For HfTeSe (single layer), I want the biaxial strain in its plane that puts the minimum optical phonon frequency at 63.61 cm⁻¹, within 0.60 cm⁻¹. The runs use PET-OMat-S in UPET 0.3.1. Only the settings 0, +1.5, +3 and +6 % can be calculated here.

My first run is at 0 % and yields 68.48 cm⁻¹. At the extreme setting used first, the computed value is too high. The remaining settings lie on a single side, and +3 % is taken next. It gives 62.46 cm⁻¹. The target lies between the results at 0 % and +3 %, so I try +1.5 %, which lies between them. It gives 65.47 cm⁻¹. None of the available settings gives a result within the tolerance. The target of 63.61 cm⁻¹ sits between the values for +1.5 % and +3 %, which are neighbours. Of the two, +3 % is closer, at 62.46 cm⁻¹. Drawing a straight line between them, I estimate the target at about +2.4 %.